This search goes through 9 crystals of 5 elements looking for an effective electron mass of 0.32 mₑ (tolerance 0.03 mₑ). Each candidate is calculated on its own, using r2SCAN in the unnamed code. Below is the band gap per candidate, as found in earlier calculations.

| candidate | band gap (eV) |
|---|---|
| Al2GaIn2Sb4As (C2) | 0.64 |
| SiGeSnPbO8 (Imm2) | 1.21 |
| Ag3Te2C3SN3 (Cm) | 2.27 |
| Na2LiLu3Rh3Sb3 (Imm2) | 0.43 |
| SrLaAgTeO6 (F-43m) | 0.73 |
| Cu2AgC3S3N3 (Cm) | 2.40 |
| ZrHf2Ti4SnO16 (C2) | 3.40 |
| YScAlGaN4 (Pm) | 2.23 |
| RbLiTaNbO6 (R3m) | 3.02 |

In earlier results for crystals of 5 elements, those with a larger band gap mostly showed a larger effective electron mass. So we lean on the band gap when choosing. The first run is Cu2AgC3S3N3, giving 0.62 mₑ. Too high, so we chose YScAlGaN4, with a smaller band gap of 2.23 eV. It gives 0.32 mₑ. That matches 0.32 mₑ within the tolerance, so this is our crystal.